**On the uniaxial strain along z required for a prescribed volume per atom of TlBiS2 (R-3m)**

At which uniaxial strain along z does the volume per atom of TlBiS2 (R-3m) come to 27.70 Å³, within 0.04 Å³? This is determined from PBE calculations carried out in the unnamed plane-wave code. Runs can be performed at -3, -2.4, -1.8, -1.2, -0.6 and 0 % and at no other settings.

The initial run is made at 0 % and yields 27.86 Å³. The current value is too high. It is known that stretching a crystal usually gives it more volume. The search therefore moves to −0.6 %, which yields 27.69 Å³. With this result inside the tolerance, the search ends. The setting at which the value would be exactly 27.70 Å³ is estimated by interpolation as about −0.565 %.